Which of 14 crystals of four elements has a minimum direct gap of 0.84 eV, within 0.10 eV? To answer this, the minimum direct gap is computed for each candidate in turn, with PBE in VASP. The candidates and their formation energies, taken from earlier calculations, are as follows.

```
candidate            formation energy (eV/atom)
CuAgIBr (R3m)                           -0.3437
RbK3SeO4 (R3m)                          -1.1692
AlInCu2S4 (P-3m1)                       -0.5155
Mg2Zn2SeS3 (Pm)                         -1.0438
LaNbSn2O6 (C2/m)                        -2.2467
YAlGa2O6 (R3)                           -2.4924
Sr2ZrHfO6 (C2/m)                        -3.3597
V4Co4Si3Sn (P-43m)                      -0.4160
BaZr2SnO6 (Cmcm)                        -2.8728
Cs2Sn2Br3Cl3 (Pmmm)                     -1.3998
LaYCdO4 (I4mm)                          -2.3798
CaHf2PbO6 (I-42m)                       -2.9696
Be2HgTe2Se (I-4m2)                      -0.3143
La2CdP2Te (P-6m2)                       -1.0220
```

Earlier results for crystals of four elements show that a higher formation energy mostly goes with a smaller minimum direct gap. This tendency guided the choice of candidates.

Starting with CaHf2PbO6, the calculated value is 3.40 eV. This result is too high, so a crystal with a higher formation energy is taken next: V4Co4Si3Sn, with -0.4160 eV/atom. It gives 0.85 eV. This crystal is therefore the one sought.